The aim is to find the biaxial strain in the (0001) plane at which the density of ZrMoN2 (P-3m1) reaches 8.37 g/cm³, within 0.03 g/cm³. This is determined by calculations with PBE in Quantum ESPRESSO 7.5. Calculations can be carried out only at the following settings: -4.5, -3, -1.5 and 0 %.

The search begins at 0 %, where the result is 8.00 g/cm³. At this stage the result was too low. It is known that stretching a crystal usually lowers its density. Accordingly, the search moved to −3 %, where the calculated value was 8.37 g/cm³. This result lies within the tolerance, and the search ended.